Using LAMMPS 22 Jul 2025 at the rigid-ion Morse level, we search for the share of Ni replaced by Mn that brings the mean nearest-neighbour distance of TiNi2O4 (spinel) to 1.918 Å within 0.002 Å. Runs are available at 0, 25, 50, 75 and 100 % and at no intermediate values.

At 50 %, the initial calculation yields 1.896 Å. The value falls short of the target. Since a single run gives no direction, we try 25 % next, obtaining 1.889 Å. Since the previous step moved away from the target, the search turns to 100 %, yielding 1.917 Å. Since this matches the target of 1.918 Å within the tolerance, no further runs are needed.

The table below collects every run reported here, ordered as carried out.

| share replaced (%) | mean nearest-neighbour distance (Å) |
|---|---|
| 50 | 1.896 |
| 25 | 1.889 |
| 100 | 1.917 |